Tuning Ba2SrTi3O9 (Cmmm) to a wanted lattice parameter b by varying the share of Ti replaced by Hf

To find the share of Ti replaced by Hf that brings the lattice parameter b of Ba2SrTi3O9 (Cmmm) to 17.47 Å (within 0.04 Å), I ran a series of MACE-MPA-0 calculations with MACE 0.3.16. Only the following settings are available for the runs: 0, 33.3, 66.7 and 100 %.

Starting at 33.3 %, the run gives 17.20 Å. This falls short of the target. To find out which way to move, the next run is at 66.7 %, and it comes out at 17.44 Å. The result is within the tolerance around the target, which ends the search after two runs.